I searched for the pressure at which the calculated mean nearest-neighbour distance of Zr3VO8 (Pm-3m) equals 2.132 Å within 0.001 Å. All runs used r2SCAN in the unnamed code. I could run the calculations only at the following settings: 0, 2, 4 and 8 GPa.

A first run at 0 GPa resulted in 2.138 Å. The last result was too high, and because pressure usually brings the atoms closer together, the following run used 2 GPa. It returned 2.132 Å. This falls within the tolerance, and the search was complete.